Volume per atom of ZnSiN2 (P3m1) as a function of pressure

We look for the pressure at which ZnSiN2 (P3m1) has a volume per atom of 10.027 Å³, within 0.010 Å³. The runs use PET-OMAD-S+D3(BJ) in UPET. Runs can be carried out at 0, 1.5, 3 and 4.5 GPa and at no other setting.

Starting at 0 GPa gives 10.255 Å³.

The last result is too high, and pressure lowers the volume per atom. Accordingly, 1.5 GPa is tried next. It yields 10.177 Å³.

A line through the last two points meets the target at about 4.4 GPa. The run at 4.5 GPa, the nearest setting, yields 10.028 Å³.

The deviation from the target 10.027 Å³ is within the tolerance. The search ends here.